The question here is at which biaxial strain in the (001) plane the density of Pt3IrSi2Ge2 (Pm) comes to 12.866 g/cm³, to within 0.020 g/cm³. Calculations with PET-MAD-S 1.6 in UPET are used to find it. The settings open to us are limited to 0, +1, +2 and +3 %, so only these can be considered.

We start with 0 % and obtain 12.982 g/cm³.

The result is too high. Physics helps with the next choice here: stretching a crystal usually lowers its density. Following this, we move to +1 %, which gives 12.866 g/cm³. This value is close enough to the target, so the search is finished.